The question is which biaxial strain in the (0001) plane gives GaInP2 (P3m1) a minimum direct gap of 0.19 eV, to within 0.02 eV. I answered it with WC calculations in GPAW. The structures were relaxed with HSE06 beforehand. Runs are only available at -3, -1.5, 0, +1.5 and +3 %.

A first run at 0 % gives 0.46 eV. That is too high, and one run doesn't tell which way to go, so I tried +1.5 %: 0.30 eV. A linear estimate from the last two runs points to about +2.5 %, so I ran the nearest setting, +3 %: 0.18 eV. That is within the tolerance, so the search stops here.